## Finding a crystal of the required maximum gap near the Fermi level among point defects in crystals that contain tin

We are looking for a crystal with a maximum gap near the Fermi level of 0.72 eV, give or take 0.10 eV, among 10 point defects in crystals that contain tin. Each candidate is calculated in turn with PBEsol, using SIESTA.

Earlier calculations give the following values of distance to the site's neighbours for the candidates.

| candidate | crystal structure | defect | mean distance to neighbours (Å) |
|---|---|---|---|
| ZrSnO4 | Cmmm | Al-doped, cell of 24 atoms | 1.971 |
| GeSnSe2S2 | – | 25% Ga, sheet | 2.571 |
| TiSn4S10 | – | 5% Cl, sheet | 2.683 |
| Si2Ge3Sn | Cm | 8.33% Al | 2.498 |
| Cu2ZnSnS4 | I-4 | Se-doped, cell of 40 atoms | 2.501 |
| GeSn3O8 | Pmmm | N-doped, cell of 24 atoms | 2.081 |
| CdSnF6 | R-3 | Ga-doped, cell of 32 atoms | 1.959 |
| Ba3Hf2SnO9 | P-3m1 | N-doped, cell of 30 atoms | 2.134 |
| Sc2ZnSnO6 | R3 | 16.7% N | 2.198 |
| SnO2 | P4_2/mnm | Y-doped, cell of 24 atoms | 2.209 |

Earlier results for point defects in crystals that contain tin show that those with a larger distance to the site's neighbours mostly have a smaller maximum gap near the Fermi level, which guides the choice here. We begin with Si2Ge3Sn with 8.33% Al. Its maximum gap near the Fermi level is calculated as 0.21 eV. That is too low, so a crystal with a smaller distance to the site's neighbours is next: Sc2ZnSnO6 with 16.7% N, whose distance to the site's neighbours is 2.198 Å. It gives 1.68 eV. As the result is above the target, the next candidate should have a larger distance to the site's neighbours. Y-doped SnO2, at 2.209 Å, comes out at 0.81 eV. That is the one. Three runs in all.